The aim is to find the pressure at which the lattice parameter a of BaCaCu2O4 (Amm2) reaches 3.9197 Å, within 0.0040 Å. Calculations with PET-OMAD-S in UPET 0.3.1 answer this. Runs could be carried out at 0, 2, 4 and 8 GPa and at no other setting.

At 0 GPa, the result is 3.9395 Å. The value obtained so far was too high. It is known that pressure usually shortens the lattice parameters. The next run therefore used 2 GPa, on the side this points to. It gave 3.9177 Å. The result meets the target of 3.9197 Å within the tolerance. No further run is needed, and the search ends after two runs. The setting for exactly 3.9197 Å, interpolated between the runs, is about 1.82 GPa.